Among 12 films that contain barium, one with a minimum direct gap of 0.73 eV is sought, within 0.07 eV. The minimum direct gap comes from PBE runs in VASP 6.6.1, one candidate after the other. From earlier calculations, the mean nearest-neighbour distance is known for every candidate:

```
candidate         crystal structure    film  mean nearest-neighbour distance (Å)
Ba2LaNbO6(010)                 C2/m   6.1 Å                                 2.15
BaO(110)                  rock salt  11.9 Å                                 2.57
BaS(001)                  rock salt  19.3 Å                                 3.16
BaMg2P2(11-20)                P-3m1  11.0 Å                                 2.70
Ba3BiN(10-10)              P6_3/mmc   6.7 Å                                 2.88
BaCd2BiSb(11-20)               P3m1   4.9 Å                                 3.02
Ba2S3(110)                   I4_1md   8.6 Å                                 2.68
BaYbPBr(11-20)                  R3m   8.9 Å                                 2.88
Ba3Cd2Sb4(010)                 C2/m   4.9 Å                                 3.04
BaLaGaO4(100)                  I4mm   4.0 Å                                 2.16
Ba2HfO4(001)                 I4/mmm   6.8 Å                                 2.32
Ba2SnO4(001)                 I4/mmm  13.4 Å                                 2.28
```

For films that contain barium, earlier results link a larger mean nearest-neighbour distance to a smaller minimum direct gap in most cases, which helps pick the next candidate.

For BaLaGaO4(100), the first candidate, the minimum direct gap comes out as 2.58 eV.

Since the value is too high, Ba3Cd2Sb4(010) is tried next for its larger mean nearest-neighbour distance of 3.04 Å. It gives 0.70 eV.

A match. Search finished after two runs.